**Which of the crystals that contain oxygen has the electronic permittivity we are after?**

Among 12 crystals that contain oxygen, we calculate the electronic permittivity of one candidate at a time with PBEsol in VASP, looking for one within 0.1 of 5.8.

The minimum direct gap of every candidate is known from previous calculations. Here they are:

| candidate | structure | minimum direct gap (eV) |
|---|---|---|
| Al2O3 | C2/c | 4.59 |
| CaGeO3 | R-3 | 4.28 |
| YGaO3 | P6_3/mmc | 2.95 |
| SrCaO2 | P-6m2 | 3.29 |
| Si2GeSnO8 | P2 | 2.93 |
| KTaO3 | Cmmm | 2.75 |
| Ti2SnO6 | C222 | 3.54 |
| Hf2ZnCdO6 | R3 | 3.52 |
| BaSrHfTiO6 | F-43m | 2.43 |
| Hf3TiO8 | Amm2 | 2.86 |
| SrCaTi2O6 | Fm-3m | 1.83 |
| ThZrTiO6 | Cm | 3.37 |

Among crystals that contain oxygen, a larger minimum direct gap has mostly gone together with a lower electronic permittivity in earlier results. That helps decide which candidate to try.

CaGeO3 goes first, and its electronic permittivity comes out at 3.8. The value lies below the target. A crystal with a smaller minimum direct gap should help, so Hf3TiO8 (2.86 eV) is next, giving 5.9. That matches the target of 5.8, so this crystal is the one the search was after.